Calculations with PBE in SIESTA are performed on one candidate at a time to find which of 10 films that contain silicon has an ionisation energy of 4.66 eV, within 0.10 eV. The geometries used here had been obtained beforehand by relaxation with PBEsol. As a starting point, the band gap of each candidate, as determined in earlier calculations, is shown below.

| candidate | crystal structure | film | band gap (eV) |
|---|---|---|---|
| SiCO4(110) | C222_1 | 4.4 Å | 6.325 |
| Al2SiGeO7(010) | Cm | 11.8 Å | 2.825 |
| Si4GeC(11-20) | P3m1 | 3.6 Å | 0.530 |
| Si2Ge3Sn(100) | I-4m2 | 4.0 Å, H-capped | 1.529 |
| Si3Br(111) | – | 9 Å, H-capped, Br at the surface | 0.871 |
| CaAl2Si2(11-20) | P-3m1 | 4.1 Å | 0.709 |
| Y3Si2I(11-20) | P-3m1 | 4.1 Å | 0.417 |
| SiO2(001) | rutile | 9.4 Å | 2.311 |
| SiGeSn(11-20) | P3m1 | 6.2 Å, H-capped | 1.453 |
| SiGe2Sn(11-20) | R3m | 4.1 Å, H-capped | 2.017 |

Earlier results indicate that, within films that contain silicon, the ionisation energy mostly rises with the band gap: those with a larger band gap have a higher ionisation energy. The search was directed on this basis.

1. The search is begun with SiCO4(110), giving 8.50 eV.
2. This result is too high, so a crystal with a smaller band gap is taken next: SiGe2Sn(11-20), with a band gap of 2.017 eV. It gives 4.88 eV.
3. A straight-line estimate through the latest two results gives a band gap of about 1.755 eV. Of the candidates not yet calculated, Si2Ge3Sn(100) lies nearest, at 1.529 eV, and yields 4.64 eV.

The target of 4.66 eV is reached within the tolerance, and the search was completed after three runs with this crystal.